### Search among crystals of 5 elements for a wanted effective electron mass

Target effective electron mass 0.382 mₑ, tolerance 0.020 mₑ, among 13 crystals of 5 elements. Calculations one candidate at a time, PBEsol in SIESTA. The structures used here were first relaxed with PBE.

Band gap of each candidate, from earlier calculations:

```json
[
  {"candidate": "CsRbP2H4O8", "structure": "Pm", "band gap (eV)": 4.935},
  {"candidate": "ZnCd7TeSe3S4", "structure": "Pm", "band gap (eV)": 0.496},
  {"candidate": "Zn7CdTeSe3S4", "structure": "Pm", "band gap (eV)": 0.679},
  {"candidate": "Na3Ta2AgSb2O12", "structure": "R3", "band gap (eV)": 1.835},
  {"candidate": "Mg2Zn2GeSn3O12", "structure": "R3", "band gap (eV)": 1.885},
  {"candidate": "CaZrHfPbO6", "structure": "F-43m", "band gap (eV)": 2.889},
  {"candidate": "YScAl2Ga4N8", "structure": "I-4m2", "band gap (eV)": 1.715},
  {"candidate": "Y3Al3InSbN8", "structure": "Pm", "band gap (eV)": 1.372},
  {"candidate": "LuAlGaInO6", "structure": "Cm", "band gap (eV)": 1.935},
  {"candidate": "SrLiLaTi3O9", "structure": "P3m1", "band gap (eV)": 2.110},
  {"candidate": "RbLaZrHfO6", "structure": "Amm2", "band gap (eV)": 3.072},
  {"candidate": "ZrHfSi2Ge2N8", "structure": "Pm", "band gap (eV)": 1.915},
  {"candidate": "NaTa2Ag3Sb2O12", "structure": "R3", "band gap (eV)": 1.603}
]
```

Earlier results for crystals of 5 elements show that a larger band gap mostly goes with a larger effective electron mass. This guides the choice of the next candidate.

Starting with Mg2Zn2GeSn3O12, the effective electron mass comes out as 0.226 mₑ.

Since the value is below the target, RbLaZrHfO6 follows, with its larger band gap of 3.072 eV. It gives 0.707 mₑ.

From a linear estimate the target lies at a band gap of about 2.270 eV. SrLiLaTi3O9, with 2.110 eV, comes nearest of those left and gives 0.908 mₑ.

The value for SrLiLaTi3O9 went the wrong way. The band gap is evidently not the only factor. A smaller band gap should lower the result. Candidate ZrHfSi2Ge2N8 (1.915 eV) gives 0.386 mₑ.

This crystal meets the target within tolerance, found after four runs. End of search.